A search by shear modulus among crystals that contain nickel

Target: a shear modulus of 57.03 GPa, within 3.00 GPa. Candidates: 14 crystals that contain nickel. Method: LDA in CP2K, one calculation at a time. Below is the formation energy for each candidate, taken from earlier calculations.

```
candidate              formation energy (eV/atom)
NiCu2Hg (P4/mmm)                           0.0608
Ni4Te3Se (P4mm)                           -0.1149
NiSi2 (fluorite)                          -0.3856
Ni2Sn (P6_3/mmc)                          -0.0888
NiSbTe4 (P2/m)                            -0.0529
NiO (R-3m)                                -0.7949
NiSe (rock salt)                          -0.1195
LaNi2Cu3 (Cmmm)                           -0.1948
NiTe2 (Pa-3)                              -0.1184
Ni3Sn2Bi2 (Cm)                            -0.0142
AlNi (CsCl type)                          -0.6961
TiNiSi (half-Heusler)                     -0.8240
Ni3Si (Cu3Au type)                        -0.5107
TiNiGe (half-Heusler)                     -0.7410
```

For crystals that contain nickel, a higher formation energy mostly goes with a lower shear modulus. We use this to pick the next candidate.

First candidate: Ni4Te3Se, giving 27.50 GPa. The value falls short. The choice moves to a lower formation energy: NiSi2, at -0.3856 eV/atom. It gives 55.81 GPa. That is close enough to 57.03 GPa. This crystal is the answer.